Which of 15 indium-doped crystals has a change in volume per atom of 0.87 %, within 0.20 %? The change in volume per atom is calculated with SevenNet-0 in SevenNet, one candidate at a time.

The distance to the site's neighbours of each candidate, known from earlier calculations, is listed below.

| candidate | crystal structure | defect | mean distance to neighbours (Å) |
|---|---|---|---|
| MgCdSn2O6 | R3 | In-doped, cell of 40 atoms | 2.210 |
| GaAlSb2 | Pm | In-doped, cell of 24 atoms | 2.828 |
| Sc2GeTe4 | I-4m2 | In-doped, cell of 35 atoms | 3.098 |
| RhSn2 | I4/mcm | In-doped, cell of 24 atoms | 3.258 |
| LiMg6GaO8 | P4/mmm | In-doped, cell of 32 atoms | 2.213 |
| ZrN | rock salt | In-doped, cell of 32 atoms | 2.362 |
| CdS | wurtzite | In-doped, −0.8% biaxial strain in the (0001) plane, cell of 36 atoms | 2.516 |
| ZnSiN2 | Pna2_1 | In-doped, cell of 32 atoms | 2.170 |
| ZnO | P4_2/mnm | In-doped, cell of 32 atoms | 2.125 |
| GaAl3N4 | Pmc2_1 | In-doped, cell of 32 atoms | 2.111 |
| GeS2 | I-42d | In-doped, cell of 48 atoms | 2.492 |
| PbTe | rock salt | In-doped, cell of 32 atoms | 3.242 |
| CoSi | CsCl type | In-doped, cell of 32 atoms | 2.703 |
| Ni2Ge | P6_3/mmc | In-doped, cell of 36 atoms | 2.637 |
| Al3GaO6 | R3 | In-doped, cell of 40 atoms | 2.149 |

Earlier results for indium-doped crystals show that a larger distance to the site's neighbours mostly goes with a smaller change in volume per atom. This guides the choice of candidates.

1. The first candidate is In-doped CdS, with a change in volume per atom of 0.11 %.
2. The value lies below the target, so In-doped ZrN is chosen for its smaller distance to the site's neighbours, 2.362 Å. It yields 0.33 %.
3. The result lies below the target, so In-doped MgCdSn2O6 is tried next, as its distance to the site's neighbours is smaller (2.210 Å). It gives 0.78 %.

This meets the target within the tolerance, so the search ends here with this crystal.